I am looking for the biaxial strain in the (0001) plane at which the volume per atom of SiPbC2 (P3m1) comes to 13.97 Å³ (within 0.05 Å³), using PBE in VASP 6.6.1. My runs are restricted to -3, -2, -1 and 0 %.

At −2 % I get 13.86 Å³. The value so far was too low. Since stretching a crystal usually gives it more volume, I moved to −1 %, on the side this points to, and obtained 14.10 Å³. The results for −2 % and −1 %, two neighbouring settings, bracket the target of 13.97 Å³, but both are outside the tolerance, so the search ends without a match. My closest result is 13.86 Å³, for −2 %. A straight line between the two results meets the target at about −1.5 %.